AlGa2As3 (I-4m2): setting the in-plane stress by biaxial strain in the (001) plane

For AlGa2As3 (I-4m2), we search for the biaxial strain in the (001) plane that gives an in-plane stress of 2.53 GPa, with a tolerance of 0.30 GPa. The calculations use r2SCAN in VASP. Runs can only be done at the following settings: -2.4, -1.2, +1.2 and +2.4 %.

At +1.2 %, our first calculation gives 1.42 GPa.

The result so far is too low. Since more stretching needs more tensile stress, the next run uses +2.4 %, which gives 2.72 GPa.

That falls within the tolerance, so the search is finished.